We searched among 11 crystals of space group P6/mmm that contain silicon for one with a density of 7.6 g/cm³, within 0.2 g/cm³, calculating the density with PBE in VASP for one candidate at a time. As a guide to the search, the table below lists the mean atomic mass of each candidate, which is already known.

| candidate | mean atomic mass (u) |
|---|---|
| ZrPdSi4 | 51.66 |
| WSiB4 | 42.53 |
| Li3Si5P | 21.36 |
| SiB3 | 15.13 |
| SiGeTe2S2 | 70.01 |
| Fe4Si | 50.29 |
| Hf4Si | 148.41 |
| Ru4Si3 | 69.79 |
| Lu2Si3P | 77.53 |
| SiBr | 53.99 |
| Si3B | 23.77 |

Earlier results for crystals of space group P6/mmm that contain silicon link a higher mean atomic mass to a higher density in most cases, and this tendency served as a guide in choosing among them.

The initial calculation, for SiGeTe2S2, gives 3.8 g/cm³. As the value lies below the target, the search continued with Hf4Si, which has a higher mean atomic mass of 148.41 u and gives 7.5 g/cm³. The crystal thus meets the target of 7.6 g/cm³ within the tolerance and is the one the search was aimed at.